### Screening crystals of space group P-4m2 that contain tin for a target transverse speed of sound

To find which of 10 crystals of space group P-4m2 that contain tin came to a transverse speed of sound of 1.645 km/s, within 0.060 km/s, candidates were calculated singly in MACE 0.3.16 with MACE-MPA-0. Below, the already known mean atomic mass is listed for every candidate.

```
candidate  mean atomic mass (u)
CdSnAs2                   95.24
SiSn3                     96.05
Ge3Sn                     84.15
GeSn2C                    80.52
Si3Sn                     50.74
SiSnC2                    42.70
Si2GeSn                   61.88
SiGe2Sn                   73.01
ZrHfSn2O8                 52.93
NbGe2Sn                   89.22
```

Earlier results for crystals of space group P-4m2 that contain tin showed that those with a higher mean atomic mass mostly had a lower transverse speed of sound, and this guided the choice of candidates.

The first candidate was Si3Sn, whose transverse speed of sound came out as 3.010 km/s.

Since the value exceeded the target, the next candidate was Ge3Sn, with a higher mean atomic mass of 84.15 u. Its result was 2.177 km/s.

The result was too high, so a crystal with a higher mean atomic mass was taken next: SiSn3, whose mean atomic mass is 96.05 u. It gave 1.652 km/s.

With this result the crystal sought was found, and no further candidates were calculated.